### Finding a wanted mean nearest-neighbour distance among crystals that contain phosphorus

The search covers 9 crystals that contain phosphorus. The goal is a mean nearest-neighbour distance of 2.4740 Å within 0.0100 Å, calculated for each candidate in turn with PET-MAD-S 1.6 in UPET 0.3.1.

Here is the known mean atomic mass of each candidate.

| candidate | structure | mean atomic mass (u) |
|---|---|---|
| Ca3Ag3AsP2 | P-6 | 64.5 |
| Al2In3Sb4P | R3m | 91.6 |
| AlIn3As2P2 | R3m | 72.9 |
| Mg3Sb2P4 | P-43m | 48.9 |
| Cd3AsP | Cmme | 88.6 |
| MgZn3P2S | P4/mmm | 44.9 |
| Ga4B2Sb3P3 | P1 | 63.2 |
| GaIn3AsP3 | Pmm2 | 72.8 |
| AlGa5P6 | Cm | 46.8 |

Past results for crystals that contain phosphorus guide the search. In these crystals a higher mean atomic mass mostly means a larger mean nearest-neighbour distance. First you compute Cd3AsP and get 2.6925 Å. Since the value exceeds the target, Ca3Ag3AsP2 comes next, with a lower mean atomic mass of 64.5 u. It gives 2.7789 Å. With Ca3Ag3AsP2, the value moves the wrong way. The mean atomic mass does not tell the whole story, so you keep searching. Since the value exceeds the target, MgZn3P2S comes next, with a lower mean atomic mass of 44.9 u. It gives 2.4722 Å. The value is close enough to 2.4740 Å, so this crystal is the answer.